## Selection among crystals of four elements of a crystal with a prescribed density

It is asked which of 11 crystals of four elements has a density of 4.958 g/cm³, within 0.200 g/cm³. The density is calculated with SevenNet-l3i5 in SevenNet for one candidate at a time.

Values of the mean atomic mass, known beforehand for every candidate, are collected in the following table.

```
candidate,mean atomic mass (u)
MgMnMo2N4 (P-3m1),41
AlCo2Ag2As (P3m1),73
Zr2HfRuN2 (Amm2),82
SnPb3Te3S (P4/mmm),144
Ca2Sc2As2C (P-6m2),47
CrFeNi4S8 (F-43m),43
CoNiIrSi6 (Imm2),53
KScNb2O6 (I-42m),37
NiPd2PtSi4 (Pm),72
HfNbCN (C2),74
Zn4SiGeO8 (I-4),35
```

The choice is guided by a trend seen in earlier results for crystals of four elements: among them, a higher mean atomic mass mostly goes with a higher density.

As the first candidate, AlCo2Ag2As is taken. Its density comes out as 7.747 g/cm³. To lower the result, a crystal with a lower mean atomic mass is required, and Zn4SiGeO8, with 35 u, is selected. It gives 4.764 g/cm³. With this, the crystal that was sought has been found.